Calculations with PBE+D3(BJ) in the unnamed code search 12 crystals of space group P3m1 that contain sulfur for a density of 7.9 g/cm³, within 0.1 g/cm³, one candidate at a time.

The table below lists the mean atomic mass of each candidate, which is already known.

| candidate | mean atomic mass (u) |
|---|---|
| AlGa3In4Se6S2 | 77.09 |
| ZrHf2Se5S | 97.24 |
| Ge2Se3S | 69.04 |
| WMoTeS3 | 83.93 |
| PtSeS | 102.04 |
| Ga4Te3S | 86.72 |
| Nb2SeS3 | 60.16 |
| In4Se3S | 91.03 |
| Hf2V2SeS7 | 63.52 |
| Hf4TiSe8S2 | 97.18 |
| TiTeS | 69.18 |
| ReMoSeS3 | 76.22 |

The choice follows a trend from earlier results for crystals of space group P3m1 that contain sulfur: those with a higher mean atomic mass mostly have a higher density.

First in line is In4Se3S, with a calculated density of 5.3 g/cm³. Since the value is too low, the search moves to PtSeS, whose mean atomic mass is higher at 102.04 u. Its result is 9.2 g/cm³. The last two results, joined by a straight line, reach the target at a mean atomic mass of about 98.37 u. Next comes ZrHf2Se5S, the closest left at 97.24 u, which gives 6.8 g/cm³. After three runs, the search ends without a match. The results so far and the guiding rule place the wanted crystal at a mean atomic mass between 97.24 u and 102.04 u, yet none of the untried candidates falls in that range. The closest result belongs to ZrHf2Se5S, at 6.8 g/cm³.